At what biaxial strain in its plane does the mean nearest-neighbour distance of ZnCd2Cl6 (single layer) come to 2.539 Å (within 0.001 Å)? To find out, we ran WC calculations in SIESTA 5.4.2. The available settings are 0, +1.2, +2.4 and +3.6 %, and no others can be run.

The first run, at 0 %, gives 2.520 Å. So far the result is too low. The physics helps here: stretching a crystal usually moves its atoms apart. Following that, we go to +2.4 %, which gives 2.539 Å. With that, the result is inside the tolerance and no further runs are needed.